## Finding the biaxial strain in its plane that sets the electron affinity of ZrBrN (single layer)

This search finds the biaxial strain in its plane for which the electron affinity of ZrBrN (single layer) equals 4.244 eV within 0.030 eV. Calculations: PBEsol, GPAW 26.7.0. The relaxed structures come from LDA. We can only run the calculations at -2, -1, 0, +1 and +2 %.

Starting at 0 % yields 4.568 eV. This is too high. One run does not show which way to go, so we try +2 %. It gives 4.878 eV.

A straight line through the last two points gives about −2.1 %. The nearest available setting is −2 %. It yields 4.237 eV. That is close enough to 4.244 eV. The search stops after three runs.